### Which biaxial strain in the plane normal to [001] gives GeS (GeS type) the wanted volume per atom?

The aim is a volume per atom of 21.58 Å³ for GeS (GeS type), within 0.02 Å³, by changing the biaxial strain in the plane normal to [001]. Each setting was calculated with PBE+D3(BJ), using the unnamed plane-wave code. Since the calculations can only be done at -1.84, 0, +0.18, +1.25 and +1.69 %, the question really comes down to which of these settings gets closest.

Starting at 0 %, the value is 21.37 Å³. The current result is too low, and stretching a crystal usually gives it more volume. Putting those two together, the next setting to try was +1.25 %. It gave 21.52 Å³.

A linear estimate from the last two runs suggests +1.75 %. I ran the nearest available setting, +1.69 %, and got 21.58 Å³. Since this is within the tolerance, the search is finished, with three runs in total.